Search for the biaxial strain in the (0001) plane that brings the mean nearest-neighbour distance of Cu2SeS (P3m1) to 2.284 Å, within 0.002 Å. The values are calculated with PET-OMat-S in UPET. The set of possible settings is fixed. It consists of -1, 0, +1 and +2 %.

Start at 0 %. Result: 2.296 Å.

Because stretching a crystal usually moves its atoms apart and the current value is too high, the next setting to try is −1 %. This yields 2.285 Å. That meets the tolerance, and the search stops after two runs.